I want to know at what strain along [0001] under uniaxial stress the volume per atom of SiC (R3m) comes to 10.30 Å³, within 0.02 Å³, and I determine this from PBE calculations run in VASP 6.6.1. For this check, calculations are possible at -3.6, -2.4, -1.2 and 0 % only, and I cannot add intermediate settings.

The first run, at 0 %, gives 10.50 Å³. The value so far is too high. Since stretching a crystal usually gives it more volume, I moved to −2.4 %, which gave 10.29 Å³.

This is close enough to the target of 10.30 Å³, and the search ends after two runs. An interpolation between the runs puts the exact value of 10.30 Å³ at about −2.29 %.